The workflow varies the biaxial strain in the plane normal to [001] for TiO2 (anatase). It stops when the calculated band gap is within 0.03 eV of 2.06 eV. All runs use PBE in the unnamed plane-wave code. Calculations are restricted to the settings -4.24, -3.66, 0, +0.75 and +2.46 %.

The starting setting is 0 %. The calculated value there is 2.13 eV. The value is too high. One run is not enough to know which way to go. A second run at -4.24 % provides this. It gives 2.52 eV. Fitting a straight line to the last two runs gives an estimate of +0.76 %. The run is made at +0.75 %, the nearest available setting. The result is 2.06 eV. The result matches the target of 2.06 eV within the tolerance. No further runs are needed.